Goal: find the biaxial strain in the (001) plane at which the minimum direct gap of SrO (rock salt) reaches 4.830 eV, within 0.010 eV. Calculations with G0W0@PBE in VASP 6.6.1. Before this step, each structure was relaxed with PBEsol. The available settings are -3, -2, -1 and 0 %, and no others can be run.

The first calculation, at 0 %, returns 5.037 eV.

Run one sat at the edge of the available settings and came out too high. With one side left to search, -1 % is next. Result: 4.971 eV.

The last two runs put the target at about -3.1 % on a straight line. The closest setting, -3 %, gives 4.826 eV.

This is within tolerance of the target, so the search ends.

Below is each run from this entry, listed in the order it was made.

| strain (%) | minimum direct gap (eV) |
|---|---|
| 0 | 5.037 |
| -1 | 4.971 |
| -3 | 4.826 |